## Identifying a crystal with a specified minimum direct gap among crystals of space group Imma that contain oxygen

Calculations with r2SCAN in VASP 6.6.1 were used to find which of 15 crystals of space group Imma that contain oxygen has a minimum direct gap of 1.98 eV, within 0.20 eV. We calculated one candidate at a time.

Previous calculations give the formation energy of all candidates. They are summarised in the table that follows.

```
candidate	formation energy (eV/atom)
LiTaTeO6	-2.0494
BaHfSn2O7	-2.5665
Sr3SiO	-1.5001
LaAlO3	-3.6876
LiWSbO6	-1.9901
LuAlO3	-3.6144
PbTiO3	-2.5639
CaTiO3	-3.4772
Ca3SiO	-1.6447
AlBiO3	-2.2915
BaTi2SnO7	-2.8074
LiWBiO6	-1.6663
LaZrNO2	-3.0637
TiSnO3	-2.4111
ScAlO3	-3.5405
```

In earlier results for crystals of space group Imma that contain oxygen, crystals whose formation energy is higher mostly have a smaller minimum direct gap. We rely on this trend when selecting candidates.

For the first candidate, Sr3SiO, the minimum direct gap came out as 0.41 eV. The value was too low. The next candidate, AlBiO3, has a lower formation energy of −2.2915 eV/atom, and it gave 2.24 eV. A linear estimate from the last two results places the target near a formation energy of −2.1791 eV/atom. The closest remaining candidate is LiTaTeO6 (−2.0494 eV/atom), which gave 3.67 eV. For LiTaTeO6, the result went in the wrong direction. The formation energy alone therefore does not settle the outcome. To lower the result, the next candidate needed a higher formation energy. Ca3SiO, with −1.6447 eV/atom, gave 0.32 eV. Drawing a straight line through the last two results gives a formation energy of about −1.8452 eV/atom for the target. We chose LiWSbO6, at −1.9901 eV/atom, and obtained 3.45 eV. A straight line through the last two results puts the target at a formation energy of about −1.8279 eV/atom. Of the remaining candidates, LiWBiO6 comes nearest, at −1.6663 eV/atom, and it gave 1.96 eV. It is therefore the crystal that was looked for. The search required six runs.